**Search over share of Al replaced by Ge for a target lattice parameter c of TaNbAl6 (C2/m)**

For TaNbAl6 (C2/m), the question was at which share of Al replaced by Ge its lattice parameter c would equal 7.7030 Å, within 0.0007 Å. It was answered with PBE calculations run in VASP. The calculations could be set up only at the following settings: 0, 2.78, 5.56 and 8.33 %.

A first run was made at 8.33 %, giving 7.6975 Å. Starting from an extreme setting gave a value that was too low. With every remaining setting on one side, 5.56 % was tried next, and the result was 7.7016 Å. This moved toward the target without reaching it, so the search continued in the same direction to 2.78 %, which gave 7.7051 Å. The search closed with no setting inside the tolerance. The results for 2.78 % and 5.56 %, two neighbouring settings, lay on either side of 7.7030 Å. Of these, 5.56 % was closer, giving 7.7016 Å. A linear estimate put the target at roughly 4.4 %.